Which shear strain between [100] and [001] brings the minimum direct gap of WMo3O12 (Pm) to a set value?

For WMo3O12 (Pm), find the shear strain between [100] and [001] that gives a minimum direct gap of 2.31 eV, to within 0.01 eV. You compute each setting with PBE in CP2K. A separate rev-vdW-DF2 relaxation fixed the crystal structures before this step. Only the settings 0, +1.8, +3.6 and +5.4 % are available for runs.

The first run, at 0 %, gives 2.22 eV. Since the first run sits at an end of the available range and falls short of the target, the search continues on the one side that is left. The next run uses +3.6 % and gives 2.28 eV.

A straight line through the last two runs reaches the target at about +5.4 %. The nearest available setting is +5.4 %, which gives 2.31 eV. The value is within the tolerance, and the search ends after three runs.